At which strain along [11-20] under uniaxial stress does the transverse strain of MoC (WC type) come to -0.16 %, within 0.03 %? This was determined from PBE calculations in SIESTA 5.4.2. Calculations can be carried out at -1.5, -0.75, +0.75 and +1.5 % only.

The first run, at -1.5 %, gives 0.33 %. The value so far is too high. Since a crystal that is stretched in one direction usually shrinks across it, the next run uses -0.75 %, which gives 0.16 %. The linear estimate based on the last two points is about +0.66 %. Since +0.75 % is the nearest setting that can be used, it was run next and yields -0.16 %. The result is close enough to the target of -0.16 %, and three runs were needed in total.

All runs described above are listed below in the order in which they were carried out.

```
strain (%)	transverse strain (%)
-1.5	0.33
-0.75	0.16
0.75	-0.16
```